### Search over biaxial strain in the (001) plane for a chosen strain normal to the plane in CsI (rock salt)

This section records a search for the biaxial strain in the (001) plane that brings the strain normal to the plane of CsI (rock salt) to 0.11 %, with a tolerance of 0.02 %. All runs use PET-MAD-S 1.6 in UPET 0.3.1. Calculations are available only at the following settings: -3, -1.5, +1.5 and +3 %.

The search begins at −3 %, which gives 0.25 %. The next run uses −1.5 % and gives 0.10 %. This choice follows from the value so far being too high, since a crystal that is stretched in a plane usually gets thinner across it. The result agrees with the target of 0.11 % within the tolerance, so the search stops here. By interpolation, the value would be exactly 0.11 % at about −1.60 %.